We want to find the strain along [001] under uniaxial stress that brings the volume per atom of LaScNb2O8 (I-4) to 12.329 Å³, within 0.020 Å³. The volume per atom is calculated with PBEsol, using VASP 6.6.1. Calculations can be run only at the following settings: -3, -1.5, 0, +1.5 and +3 %.

The first run, at 0 %, gives 12.235 Å³. So far the result is too low. It is known that stretching a crystal usually gives it more volume, and this points to +3 % as the next setting. That run gives 12.440 Å³.

A linear estimate from the last two runs puts the target at about +1.4 %. We run the nearest available setting, +1.5 %, and get 12.338 Å³. With this result inside the tolerance, the search for 12.329 Å³ is complete after three runs.